The runs below search 9 crystals of space group P2/m that contain copper for one whose net spin moment per atom is 0.75 μB, allowing 0.04 μB either way. Each run covers one candidate and uses PBEsol in the unnamed plane-wave code.

The following table collects the volume per atom of the candidates, as found in earlier calculations.

| candidate | volume per atom (Å³) |
|---|---|
| CoCu | 10.862 |
| VCuI2F | 22.425 |
| VCuCl2F | 16.782 |
| Co2Cu | 10.720 |
| Co3Cu5 | 10.982 |
| VCuBr2F | 19.069 |
| Co3Ni2Cu3 | 10.741 |
| Fe3Cu4Pd3Pt2 | 13.049 |
| VCuHI2 | 20.525 |

Within crystals of space group P2/m that contain copper, previous results show an opposite trend between the two properties: as the volume per atom increases, the net spin moment per atom mostly decreases. The next candidate is chosen with this in mind.

For the first candidate, Co3Cu5, the calculation gives 0.58 μB.

The last result is too low, so a crystal with a smaller volume per atom is next: Co2Cu, whose volume per atom is 10.720 Å³. It gives 1.08 μB.

To bring the result down, the search picks a crystal with a larger volume per atom: CoCu (10.862 Å³). It gives 0.77 μB.

It matches the target of 0.75 μB, so the search ends here.